I ran PBEsol in VASP to find the pressure at which ZnAu2GeS4 (I-42m) reaches a volume per atom of 20.728 Å³. The tolerance was 0.070 Å³. At the moment the only settings I can compute are 0, 1.5, 3, 4.5 and 6 GPa.

I started at 3 GPa. That gives 19.998 Å³.

The current value is too low. The relevant fact here is that pressure lowers the volume per atom. Following it, the next setting is 1.5 GPa. That run gives 20.344 Å³.

A straight line through the last two runs reaches the target at about −0.2 GPa. The nearest available setting is 0 GPa, which gives 20.725 Å³.

That result meets the target within the tolerance. No further runs are needed.